We search for the biaxial strain in the (111) plane that gives BaF2 (fluorite) a mean nearest-neighbour distance of 2.6417 Å within 0.0020 Å. The mean nearest-neighbour distance is calculated with WC in Quantum ESPRESSO 7.5. Only the settings -3, -2, -1 and 0 % are available for calculation.

The first run, at 0 %, gives 2.6724 Å.

The last result was too high. The relevant physical fact is that stretching a crystal usually moves its atoms apart. Accordingly, -1 % was chosen next. This run gave 2.6565 Å.

A linear estimate from the last two runs places the target near -1.9 %. The run at -2 %, the nearest available setting, gives 2.6411 Å.

This result matches the target of 2.6417 Å within the tolerance. The search ends here, after three runs.